We search 11 crystals that contain yttrium for one with an effective electron mass of 1.216 mₑ, allowing 0.030 mₑ either way. Each candidate is calculated on its own, with PBEsol in VASP 6.6.1.

Before we start, it helps to look at the minimum direct gap of each candidate. These values come from earlier calculations:

```
candidate,structure,minimum direct gap (eV)
Y3Sc2InN6,Pm,0.5
Y3AlInN5,Cm,1.6
Y3Sc2Ga3N8,Cm,1.4
Cs2LiYCl6,Fm-3m,4.8
Y2AsN,P3m1,1.3
Y3NbO7,Cmcm,3.0
KYMgH6,P3m1,2.2
YSc2InO6,Cm,3.3
Y2AlInN4,R3m,1.3
YAl2InN4,P4/mmm,0.9
Y2PF3,Cmmm,0.9
```

Earlier results for crystals that contain yttrium show that those with a larger minimum direct gap mostly have a larger effective electron mass. We use this to guide our choice.

For Y2AsN, the first one we try, the effective electron mass is 0.299 mₑ. That is too low, so next we try a crystal with a larger minimum direct gap: Cs2LiYCl6, whose minimum direct gap is 4.8 eV. It gives 1.222 mₑ. We have found our crystal, so the search is finished.